Our goal is a volume per atom of 20.76 Å³ for BaAlGeH (P3m1), within 0.02 Å³, and the setting we can change is the strain along [0001] under uniaxial stress. We find it by running PBEsol calculations in SIESTA. We cannot choose any setting we like here. The only ones we can run are -2.25, -1.5, -0.75 and 0 %.

To start, we run the calculation at 0 %. It gives 20.86 Å³.

At this point the result is too high. Here a basic fact helps us: stretching a crystal usually gives it more volume. Following it, we choose -1.5 % for the next run and obtain 20.64 Å³.

A straight line through the last two runs reaches the target at about -0.68 %. The nearest setting available is -0.75 %, and it gives 20.75 Å³.

We have reached 20.76 Å³ within the tolerance, and the search ends here.